Target: a mean nearest-neighbour distance of 2.5120 Å, within 0.0200 Å. Candidates: 9 crystals of space group P4mm. Each is calculated with HSE06 in the unnamed plane-wave code, one at a time.

For each candidate, the mean atomic mass is known in advance. The values are:

```
candidate,mean atomic mass (u)
Ti2Nb2CN3,41.9
Hf2Nb2CN3,74.6
Zr2Nb2CN3,52.8
Al3NiCuIr,65.9
TaVSi2P2,58.3
TiMoCN,42.5
Ni2Pd2SiGe,71.8
Zr2Ti2CuAg,74.9
TaVSi2AsP,65.7
```

Among crystals of space group P4mm, earlier results link a higher mean atomic mass to a larger mean nearest-neighbour distance in most cases. We use this to choose.

1. We start with Zr2Ti2CuAg, which gives 2.8043 Å.
2. Too high. Next is Zr2Nb2CN3, whose mean atomic mass is lower at 52.8 u. The result is 2.1886 Å.
3. A linear estimate from the last two results gives a mean atomic mass of about 64.4 u. The closest remaining candidate is TaVSi2AsP (65.7 u), which gives 2.5119 Å.

This crystal is the one that was looked for.